## Finding the biaxial strain in the (001) plane at which Si2P2O (Cmc2_1) reaches a chosen in-plane stress

Using MACE 0.3.16 with MACE-MPA-0, several runs were made to find the biaxial strain in the (001) plane at which Si2P2O (Cmc2_1) has an in-plane stress of -2.91 GPa, allowing a difference of 0.30 GPa. It should be kept in mind that runs are possible only at -2, -1, +1 and +2 %.

Starting at -1 %, the calculated value is -1.37 GPa. Because more stretching needs more tensile stress, and the value at this point is too high, it makes sense to move to -2 %. This run gave -2.89 GPa. This meets the target of -2.91 GPa within the tolerance, and the search ends.